Screening of crystals of three elements for a given refractive index

Which of 10 crystals of three elements has a refractive index of 1.69, within 0.04? Refractive index is calculated for one candidate at a time with r2SCAN in the unnamed plane-wave code.

Earlier calculations give the following band gap for each candidate.

```
candidate  structure  band gap (eV)
ScInN2        Pmn2_1            1.9
K2Na3Br5      I4/mmm            4.8
ThSO          P4/nmm            1.5
K2Na3I5       I4/mmm            4.3
Mg4Te3Se          Pm            2.7
ZnSnO3           R3c            2.0
CsCaBr3     P6_3/mmc            4.8
MgCd3S4        I-42m            2.1
Al4AsP3         Amm2            1.7
AgGaS2          P3m1            1.2
```

Trend used for selection, valid for crystals of three elements: a larger band gap usually goes with a lower refractive index, according to earlier results.

First calculated: ThSO, with a refractive index of 2.59.

Above target. A candidate with a larger band gap is taken: K2Na3I5, band gap = 4.3 eV, giving 1.72.

With 1.72, K2Na3I5 meets the target of 1.69 after two runs.